# Finding the biaxial strain in the (001) plane that gives Na3SbSe4 (I-43m) a target density

For Na3SbSe4 (I-43m), the density should come to 3.932 g/cm³, within 0.010 g/cm³. Calculations with PBEsol in CP2K determine the biaxial strain in the (001) plane needed. Calculations are available only at the following settings: -2.4, -1.2, 0, +1.2 and +2.4 %.

The first run, at -2.4 %, gives 4.099 g/cm³.

The value so far is too high. Since stretching a crystal usually lowers its density, the next run moves to 0 %, which gives 3.995 g/cm³.

The last two runs, joined by a straight line, point to about +1.5 %. The run at +1.2 %, the nearest setting, gives 3.938 g/cm³.

Here the result meets the tolerance, and the search ends.